### Tuning the volume per atom of TiTaC2 (R-3m) by biaxial strain in the (0001) plane

At which biaxial strain in the (0001) plane does the volume per atom of TiTaC2 (R-3m) reach 10.626 Å³, within 0.010 Å³? This is determined by calculations with PBEsol in GPAW 26.7.0. No settings other than -0.5, 0, +0.5 and +1 % can be run.

A first run at 0 % gives 10.478 Å³.

Because stretching a crystal usually gives it more volume, and the value obtained so far is too low, the search was moved to +0.5 %. This run gave 10.548 Å³.

The last two runs, joined by a straight line, put the target near +1.06 %. At +1 %, the nearest available setting, 10.620 Å³ is obtained.

This falls within the tolerance, so no further settings were tried.